Which of 8 crystals that contain vanadium has a degree of spin polarisation near the Fermi level of 32 %, within 3 %? Calculations with PW91 in VASP answer this, one candidate at a time. Before these calculations were made, the structures had been relaxed with a different method, PBE.

What is known in advance is the mean atomic mass of each candidate, set out below.

| candidate | structure | mean atomic mass (u) |
|---|---|---|
| Ba2VAlSe6 | P4/mmm | 82.6 |
| VMnP2 | P-3m1 | 42.0 |
| Ca3VAs2C | P-6m2 | 47.6 |
| TiV3SnC3 | P3m1 | 44.4 |
| BaVS3 | P6_3/mmc | 56.9 |
| V3Ga2Fe3N2 | P-4m2 | 48.8 |
| V2Si3C5 | P3m1 | 24.6 |
| VPbS3 | P6_3/mmc | 70.9 |

The candidates are chosen with a rule drawn from earlier results for crystals that contain vanadium, in which those with a higher mean atomic mass have mostly shown a higher degree of spin polarisation near the Fermi level. A first calculation, for TiV3SnC3, gives 14 %. To raise the result, a crystal with a higher mean atomic mass is chosen, namely BaVS3 at 56.9 u, and it yields 81 %. A straight line through the last two results puts the target at a mean atomic mass of about 47.8 u. Of the candidates left, Ca3VAs2C comes nearest, with 47.6 u, and it gives 22 %. A linear estimate through the last two points gives a mean atomic mass of about 49.2 u for the target. The remaining candidate closest to this is V3Ga2Fe3N2, with 48.8 u, and the calculation gives 27 %. With the value of 27 % for V3Ga2Fe3N2 as the nearest result, the search has reached its end. What has been computed so far, read together with the rule that shaped the search, requires a mean atomic mass between 48.8 u and 56.9 u. Among the candidates still untried, none has a mean atomic mass in that range.